Using SIESTA 5.4.2 with LDA, runs at several settings were made to find the strain along [0001] under uniaxial stress at which the mean nearest-neighbour distance of Al4C3 (R-3m) is 1.973 Å, within 0.001 Å. Only the settings 0, +0.8, +1.6 and +2.4 % were available for the runs.

At 0 %, the first calculation gives 1.956 Å. It is known that stretching a crystal usually moves its atoms apart. As the current value was too low, this pointed towards +1.6 %, and that run returned 1.969 Å. Drawing a straight line through the last two results, the target would be reached at about +2.09 %. The closest setting available is +2.4 %, and it gives 1.975 Å. Neither +1.6 % nor +2.4 % meets the tolerance, although the target of 1.973 Å lies between their results and the two settings are neighbours. The closest result is 1.975 Å, from +2.4 %. Drawing a straight line between both results gives about +2.13 % for the target.